Matching a wanted band gap with one of the crystals of four elements

We look for a band gap of 0.83 eV, within 0.20 eV, among 12 crystals of four elements, calculating one candidate at a time with r2SCAN in the unnamed code. Each candidate's volume per atom is known from earlier calculations and is shown below.

```
candidate   structure  volume per atom (Å³)
Ag2HgSiSe4        I-4                 25.92
BH12C3N           R3m                  8.17
K2CaC2O6         R-3m                 13.68
LaBeAsO        P4/nmm                 17.48
Ba2CaTeO6       Fm-3m                 14.87
BaZnPF         P4/nmm                 20.36
H4CN2O        P-42_1m                  9.08
Rb2KAsF6        Fm-3m                 18.74
HgC2S2N2         C2/m                 20.51
H3C5I2N          Fmm2                 17.28
LuBi2ClO4      P4/mmm                 16.18
YbBiSb2O4      P4/mmm                 18.39
```

For crystals of four elements, earlier results suggest that the band gap is mostly smaller when the volume per atom is larger. We let this guide the search. Candidate one is HgC2S2N2, and its band gap is 2.63 eV. To come down, we choose Ag2HgSiSe4, whose volume per atom is larger, at 25.92 Å³. Its result is 0.75 eV. That matches 0.83 eV closely enough, and we have found our crystal.